Question for this entry: at which share of As replaced by P does the lattice parameter a of GaAs (zinc blende) come to 5.744 Å (within 0.010 Å)? I answer it with MACE-MPA-0 runs in MACE 0.3.16. My runs have to be done at one of 0, 25, 50, 75 and 100 %.

The first run, at 50 %, gives 5.621 Å. The value is below the target. To find out which way to move, I ran 25 %, which gives 5.679 Å. Still short of the target after a step the right way. I tried 0 %, further on: 5.739 Å. This is within tolerance, so the search ends after three runs.